Control of the mean nearest-neighbour distance of Al7Cu (C2/m) by pressure

We determine, with MACE-MPA-0 in MACE, the pressure at which Al7Cu (C2/m) attains a mean nearest-neighbour distance of 2.754 Å to within 0.003 Å. Calculations are available only at 0, 1.5, 3 and 6 GPa.

A first calculation at 6 GPa yields 2.726 Å. Because pressure usually brings the atoms closer together, a value that is too low points to 1.5 GPa. It gives 2.762 Å. Linear estimation puts the target at about 2.5 GPa. The nearest setting available is 3 GPa, giving 2.749 Å. Between the adjacent settings 1.5 GPa and 3 GPa, the result crosses the target of 2.754 Å without either falling within tolerance. 3 GPa is closest, with 2.749 Å. Linear interpolation gives about 2.4 GPa.